## Searching crystals that contain silicon for a given band gap

This search looks for a crystal with a band gap of 4.289 eV, within 0.200 eV, among 8 crystals that contain silicon. The band gap is calculated with GLLB-SC in GPAW 26.7.0, one candidate at a time. The calculations start from structures that had already been relaxed with PBE. Each candidate's mean atomic mass is available before the search starts. The values are as follows.

| candidate | structure | mean atomic mass (u) |
|---|---|---|
| Si7SnC8 | Cm | 25.7 |
| Si5GeN8 | R-3m | 23.2 |
| Si4SnC5 | Cm | 29.1 |
| MgZnSi2N4 | P2_1 | 25.2 |
| Si3Ge | Pm | 39.2 |
| Rb4Si2GeCS2 | Cm | 54.7 |
| SiGe5 | Imm2 | 65.2 |
| Si3Ge3SnC | Cm | 54.1 |

Earlier results for crystals that contain silicon show that those with a higher mean atomic mass mostly have a smaller band gap. This guides the choice of candidates.

The search begins with Rb4Si2GeCS2, which gives a band gap of 2.651 eV.

The target is higher than this result. The next choice is Si3Ge, whose mean atomic mass is lower, at 39.2 u. It gives 0.885 eV.

For Si3Ge, the value went the wrong way. The mean atomic mass alone does not determine the result. The search goes on. Since the value is too low, the next crystal needs a lower mean atomic mass. Si5GeN8 has a mean atomic mass of 23.2 u. Its calculated value is 4.261 eV.

This crystal meets the tolerance. The search among candidates is complete.